Which of the crystals that contain molybdenum has the desired formation energy?

We search among 10 crystals that contain molybdenum for one whose formation energy equals -1.0930 eV/atom to within 0.0400 eV/atom. Each candidate is calculated in turn, using PBEsol in VASP. Each candidate's mean atomic mass, known beforehand, appears in the table that follows.

| candidate | structure | mean atomic mass (u) |
|---|---|---|
| ZrMoSi | Pnma | 71.8 |
| Ta3MoSi2 | Fmm2 | 115.8 |
| AlCo4Mo | F-43m | 59.8 |
| TaW2MoN4 | P-3m1 | 87.6 |
| W7Mo | P-4m2 | 172.9 |
| Nb7MoN8 | P2/m | 53.6 |
| Zr5MoN6 | P-6m2 | 53.0 |
| GaMoAs | I4mm | 80.2 |
| Mo2P2O | R-3m | 54.0 |
| Ta2WMoN4 | P3m1 | 87.2 |

Since earlier results for crystals that contain molybdenum show that a higher mean atomic mass mostly goes with a higher formation energy, the mean atomic mass of each candidate serves as a guide in choosing which one to try. For the first candidate, ZrMoSi, the formation energy is found to be -0.7765 eV/atom. Since the value lies above the target, we turn to a crystal with a lower mean atomic mass, namely Zr5MoN6 with 53.0 u, and obtain -1.6180 eV/atom. Drawing a straight line through the two latest results, we expect the target near a mean atomic mass of 64.7 u. The closest remaining candidate is AlCo4Mo (59.8 u), which yields -0.1057 eV/atom. That result is too high, so a crystal with a lower mean atomic mass comes next: Nb7MoN8, whose mean atomic mass is 53.6 u. It gives -1.0956 eV/atom. Because this result meets the target of -1.0930 eV/atom within the tolerance, this crystal is the one the search was after.